Finding the thickness of a film with (11-20) faces that gives MgSiN2 (P3m1) the wanted surface energy

At which thickness of a film with (11-20) faces does the surface energy of MgSiN2 (P3m1) reach 1.04 J/m², within 0.02 J/m²? We answer this with PBEsol calculations in GPAW 26.7.0. The workflow accepts only 4.6, 6.2, 7.7 and 9.3 Å as settings, so the answer has to come from this list.

At 6.2 Å, the first calculation yields 1.09 J/m².
This is too high, and one run does not show which way to go, so we try 4.6 Å next. It gives 1.37 J/m².
That step takes us away from the target, so we go the other way, to 9.3 Å, and obtain 0.95 J/m².
The target lies between the results at 6.2 Å and 9.3 Å, so we try 7.7 Å, which lies between them. It gives 1.05 J/m².
This meets the target of 1.04 J/m²: 7.7 Å gives 1.05 J/m², after four runs in all.